Target for TiRu (CsCl type): change in volume per atom of -0.68 %, tolerance 0.09 %. The setting varied is pressure. Calculations use PBEsol in VASP. We can compute at 1.5, 3, 4.5 and 6 GPa, and at no setting in between.

The first calculation, at 3 GPa, returns -1.25 %. Below target. One run does not show which way to go, so 6 GPa is tried next: -2.41 %.

Straight-line estimate: 1.5 GPa. Next run at 1.5 GPa, the nearest available, returns -0.64 %. Close enough to the target of -0.68 %. Search finished.

Runs so far, in the order they were carried out:

| pressure (GPa) | change in volume (%) |
|---|---|
| 3 | -1.25 |
| 6 | -2.41 |
| 1.5 | -0.64 |